We want the pressure at which the density of Al3BN4 (P3m1) comes to 3.235 g/cm³, give or take 0.006 g/cm³, and we are finding it with PET-OMat-S in UPET. Only 0, 2, 4 and 6 GPa are open to us as settings for the runs.

First up is the run at 0 GPa, which gives 3.218 g/cm³.

So far the result is too low. Since pressure raises the density, we moved to 2 GPa next, and that gave 3.248 g/cm³.

Settings 0 GPa and 2 GPa are neighbours, and the target of 3.235 g/cm³ lies between their results, but neither result is within the tolerance. The closest is 2 GPa, with 3.248 g/cm³. A straight line between the two results reaches 3.235 g/cm³ at about 1.1 GPa.